So, for TiSeS (single layer): which strain along the line at right angles to a shortest lattice vector under uniaxial stress brings its mean nearest-neighbour distance to 2.430 Å, to within 0.001 Å? We'll work it out with PBEsol, using VASP. The runs are limited to -1.2, 0, +1.2 and +2.4 %, with nothing in between.

First try: 0 %, which gives 2.434 Å.

The value so far is too high, and we know that stretching a crystal usually moves its atoms apart. That points us to -1.2 %, which gives 2.430 Å. That's on target: -1.2 % gives 2.430 Å, and it took two runs in total.